AuSn4 (Ccce), volume per atom. Want 26.6 Å³, within 0.1 Å³. Will scan biaxial strain in the (010) plane. PBE calculations in VASP. We can compute at -0.8, 0, +0.8 and +1.6 % and at no other settings.

First calculation at 0 % gives 26.3 Å³. +0.8 % is next, because stretching a crystal usually gives it more volume and the value so far is too low. It gives 26.4 Å³.

Closer, still short. Further to +1.6 %. Result: 26.6 Å³. 26.6 Å³ at +1.6 %. Close enough to 26.6 Å³. Search finished after three runs.